We are looking among 10 crystals that contain ruthenium for one with a longitudinal speed of sound of 7.157 km/s, give or take 0.060 km/s. Candidates are calculated one by one with PET-MAD-S 1.6+D3(BJ) in UPET 0.3.1. Here is the known mean atomic mass for every candidate.

| candidate | structure | mean atomic mass (u) |
|---|---|---|
| Ru2SiGe | P2_1 | 75.7 |
| RuP2 | Pnnm | 54.3 |
| RuAsP | Pmn2_1 | 69.0 |
| TaRuBi | half-Heusler | 163.7 |
| RuAs2 | Pnnm | 83.6 |
| TaRuP | half-Heusler | 104.3 |
| Al4RuOs | C2/m | 66.5 |
| GaRu2P | P2_1 | 75.7 |
| TaRuAs | half-Heusler | 119.0 |
| RuSb2 | Pnnm | 114.9 |

Among crystals that contain ruthenium, those with a higher mean atomic mass mostly have a lower longitudinal speed of sound, judging by earlier results. That shapes which candidate we try. We start with GaRu2P. Its longitudinal speed of sound is 5.396 km/s. Too low. Next is RuP2, whose mean atomic mass is lower at 54.3 u, and it gives 7.141 km/s. That matches the target of 7.157 km/s, and the search ends with this crystal.